Calculations with PBEsol in VASP 6.6.1 are used to determine the biaxial strain in the (100) plane at which the strain normal to the plane of Ni2PtIrSi4 (Pm) comes to -1.0 %, within a tolerance of 0.2 %. The calculations, however, can only be carried out at -2.4, -1.2, +1.2 and +2.4 %, and at no other settings.

The search opens with a run at +2.4 %, and the result is -1.8 %. The result up to this point is too low. It is known that a crystal that is stretched in a plane usually gets thinner across it, so the setting has to be shifted accordingly, and with -1.2 % the calculation gives 1.1 %. A linear estimate from the last two runs places the target at roughly +1.4 %, so the next run is at the nearest available setting, +1.2 %. It gives -0.9 %. Since this is within the tolerance, no further runs are needed, and the search ends after three runs.